At which biaxial strain in the (11-20) plane does the band gap of GaAlN2 (P3m1) reach 2.88 eV, within 0.02 eV? LDA calculations in SIESTA answer this. Calculations are available only at -1.5, -0.75, 0, +0.75 and +1.5 %.

First run: -0.75 %, giving 3.25 eV. Since the result exceeds the target and a single run cannot show the direction, +0.75 % is tried next. The result is 3.04 eV.

A linear estimate through the last two points gives about +1.89 %, so the next run is at +1.5 %. It yields 2.88 eV. This satisfies the tolerance. No more settings are tried.